## The change in volume per atom of point defects in crystals that contain oxygen and the choice of a crystal

Among 11 point defects in crystals that contain oxygen, we look for one whose change in volume per atom is 3.41 %, to within 0.20 %. Each candidate is calculated in turn with MACE-MPA-0, using MACE 0.3.16. For each candidate, the distance to the site's neighbours is already known from previous calculations, and the table below gathers them.

```
candidate   crystal structure                                              defect  mean distance to neighbours (Å)
ScTaO4                  I-4m2                                                5% F                            2.267
Ba2TaGaO6               Fm-3m                          Na-doped, cell of 40 atoms                            2.873
CoPdO2                   R-3m                          Fe-doped, cell of 28 atoms                            2.026
SrLi2Nb2O7               Cmcm                           N-doped, cell of 24 atoms                            2.050
Ta2O5                    Pmmn                                            12.5% Al                            1.945
SnO2                 P4_2/mnm                          Al-doped, cell of 24 atoms                            1.960
Ga3InO6                    R3                          Si-doped, cell of 40 atoms                            1.861
Mg2Zn3O5                  R3m                           S-doped, cell of 30 atoms                            2.308
LiCoO2                 P4/mmm                                             12.5% F                            2.122
LaAlO3                   R-3c                          Zn-doped, cell of 70 atoms                            2.062
LuGaO3                   P3m1  14.3% Zr, −3.6% biaxial strain in the (0001) plane                            2.114
```

Earlier results for point defects in crystals that contain oxygen show that those with a larger distance to the site's neighbours mostly have a larger change in volume per atom. This guides the choice of the next candidate.

We begin with Ta2O5 with 12.5% Al and obtain −1.78 %. Since the value is too low, the next candidate is S-doped Mg2Zn3O5, with a larger distance to the site's neighbours of 2.308 Å. Its result is 3.43 %. This crystal satisfies the search, which ends here after two runs.